In this section I look for the biaxial strain in the (001) plane that brings the density of LaAlO3 (I4/mcm) to 6.487 g/cm³, within 0.010 g/cm³, with calculations done in UPET at the PET-MAD-S 1.6+D3(BJ) level. Only the settings 0, +1, +2 and +3 % were available for the runs.

I started with a run at 0 %, which gives 6.655 g/cm³.

Physics gives a clear hint here: stretching a crystal usually lowers its density. With the value too high, the next setting to try was +2 %, and it produced 6.481 g/cm³.

This is close enough to the target of 6.487 g/cm³, so the search ended after two runs.

If one interpolates between the runs, the value of exactly 6.487 g/cm³ would lie at about +1.93 %.